Here's the question. At what biaxial strain in the (110) plane does the in-plane stress of B2AsN (P-4m2) reach -5.313 GPa, within 0.500 GPa? We answer it with rSCAN calculations in VASP. Runs are possible at -1, -0.5, +0.5 and +1 %. That's the full list.

We start at +1 %. That gives 4.697 GPa. Right now we are too high. Here is the physics: more stretching needs more tensile stress. That points to -0.5 %. The result is -2.470 GPa.

The straight line through the last two results reaches the target near -1.10 %. So next is -1 %, the closest we have. That gives -5.014 GPa. This one is within the tolerance. So we are finished. It took three runs.